Which of 11 films with (10-10) faces that contain silicon has a work function of 4.100 eV, within 0.050 eV? Calculations with PBEsol in the unnamed plane-wave code, one candidate at a time, can find out. Previous calculations supply the mean nearest-neighbour distance for all of the candidates, collected here.

```
candidate           crystal structure                     film  mean nearest-neighbour distance (Å)
Si3Ge6SnPb2(10-10)               P31m                    6.2 Å                                 2.46
Ti2ReWSi2(10-10)                    –    8 Å, W at the surface                                 2.49
ScCuSi(10-10)                       –  11 Å, Sc at the surface                                 2.53
Co2PdSi6(10-10)                 P-3m1                   13.1 Å                                 2.28
Pt2Si(10-10)                    P-62m                    5.6 Å                                 2.38
Zr3Ti3SiGe2(10-10)              P-62m                   18.2 Å                                 2.65
ZrReSi(10-10)                   P-62m                   18.0 Å                                 2.57
Sc2CdCu3Si3(10-10)                  –  11 Å, Cd at the surface                                 2.52
Ti2CoReSi2(10-10)                   –   8 Å, Co at the surface                                 2.40
LiSc2Cu3Si3(10-10)                  –  11 Å, Li at the surface                                 2.50
Co2PtSi6(10-10)                 P-3m1                    6.6 Å                                 2.28
```

Earlier results for films with (10-10) faces that contain silicon show that those with a larger mean nearest-neighbour distance mostly have a smaller work function, which helps guide the choice. The search starts with Ti2ReWSi2(10-10), which gives 4.609 eV. Since the value is above the target, ZrReSi(10-10) follows, its mean nearest-neighbour distance of 2.57 Å being larger. It returns 4.068 eV. This crystal fits, and the search ends here.